At which biaxial strain in the (0001) plane does the volume per atom of NbMoN2 (P-3m1) reach 9.913 Å³, within 0.040 Å³? We answered this with calculations using PBEsol in Quantum ESPRESSO. Calculations are available only at -3, -1.5, 0, +1.5 and +3 %, so the answer is limited to these settings.

The search began at 0 %, where the value is 10.124 Å³. So far the result is too high. Because stretching a crystal usually gives it more volume, the search continued with -3 % and obtained 9.753 Å³. By a linear estimate from the last two results the target lies near -1.7 %, so the next run was at -1.5 %, the closest available, giving 9.930 Å³. The target, 9.913 Å³, is thus reached within the tolerance after three runs, and the search ends.

All of these runs are collected in the following table in the order in which they were carried out.

```
strain (%)  volume per atom (Å³)
0                         10.124
-3                         9.753
-1.5                       9.930
```